### Selecting from crystals that contain germanium by effective hole mass

Which of 8 crystals that contain germanium has an effective hole mass of 0.42 mₑ, to within 0.04 mₑ? We calculate the effective hole mass with r2SCAN-L in VASP, one candidate at a time.

Earlier calculations give the following values of band gap for the candidates.

\begin{tabular}{lrr}
\hline
candidate & structure & band gap (eV) \\
\hline
GeSe2 & P4\_12\_12 & 1.204 \\
ZrPtGe & half-Heusler & 1.204 \\
Ge3Se4O2 & P1 & 1.433 \\
Ti2SiGeO8 & I-4m2 & 2.741 \\
MgGeAsP & I2\_12\_12\_1 & 1.488 \\
In2Ge2O7 & C2/m & 2.236 \\
MgZnGe2As4 & I-4 & 0.588 \\
GeS2 & P4\_12\_12 & 1.915 \\
\hline
\end{tabular}

Among crystals that contain germanium, a larger band gap has mostly gone together with a larger effective hole mass in earlier results, and this guides our choice.

The first candidate is MgGeAsP, and its effective hole mass comes out as 0.26 mₑ.

Since we are below the target, we choose a crystal with a larger band gap. In2Ge2O7, at 2.236 eV, gives 1.32 mₑ.

Too high, then, and so the next candidate should have a smaller band gap. We take GeS2 (1.915 eV) and find 0.91 mₑ.

The search stops here without finding the crystal. The rule we followed, together with what we have computed, points to a band gap between 1.488 eV and 1.915 eV, but no candidate left to try has a value there. Of the crystals examined, MgGeAsP came nearest, with 0.26 mₑ.